Search among crystals that contain hafnium for a given effective hole mass

Search among 12 crystals that contain hafnium for an effective hole mass of 0.379 mₑ, within 0.070 mₑ. Each candidate is calculated separately with PBE, using GPAW.

For each candidate, the minimum direct gap is already available from previous calculations:

| candidate | minimum direct gap (eV) |
|---|---|
| BaHfFe2O6 (R3) | 0.987 |
| Hf2TiSiO8 (I-4m2) | 3.698 |
| HfSiO4 (P2_1/c) | 3.078 |
| ZrHf2SiO8 (P2) | 3.943 |
| Hf2S3O (P2_1) | 1.605 |
| Zr3Hf3Si2O16 (C2) | 4.155 |
| HfSi4GeN8 (F-43m) | 2.897 |
| KHfAsCl2 (P-6m2) | 1.009 |
| Sr2HfPbO6 (Fm-3m) | 2.418 |
| HfGeO4 (Pmmm) | 0.974 |
| Zr3HfS8 (Amm2) | 0.943 |
| HfSi3O8 (C2/m) | 3.436 |

Earlier results for crystals that contain hafnium show that those with a larger minimum direct gap mostly have a larger effective hole mass. This guides the choice of the next candidate. The search begins with HfGeO4, which gives 2.076 mₑ. Since the value exceeds the target, we move to a smaller minimum direct gap and take Zr3HfS8, whose minimum direct gap is 0.943 eV. The result is 0.391 mₑ. The tolerance is met, and the search ends with this crystal.